Selection of crystals of space group I4/mmm by refractive index

For 10 crystals of space group I4/mmm, the refractive index is not yet known. The crystal that reaches 2.128, within 0.020, is located by calculating the candidates successively with r2SCAN in the unnamed code.

Listed below is the minimum direct gap of each candidate, as found in earlier calculations.

| candidate | minimum direct gap (eV) |
|---|---|
| Th2SN2 | 2.370 |
| Ba2PbO4 | 2.243 |
| Ba2SiO4 | 3.694 |
| Ca2SiO4 | 5.714 |
| Ba2SnO4 | 3.793 |
| Sr2TiO4 | 2.591 |
| Ba2GeO4 | 3.569 |
| Ca2ZnN2 | 1.364 |
| SiPb2O4 | 2.535 |
| K2Na3I5 | 4.305 |

The choice follows a trend seen in earlier results for crystals of space group I4/mmm, in which a larger minimum direct gap mostly goes with a lower refractive index.

The first calculation concerns K2Na3I5, and the result is 1.719.

This is too low, so a crystal with a smaller minimum direct gap is taken next: Sr2TiO4, whose minimum direct gap is 2.591 eV. It gives 2.133.

This crystal is the one sought, and the search concludes after two runs.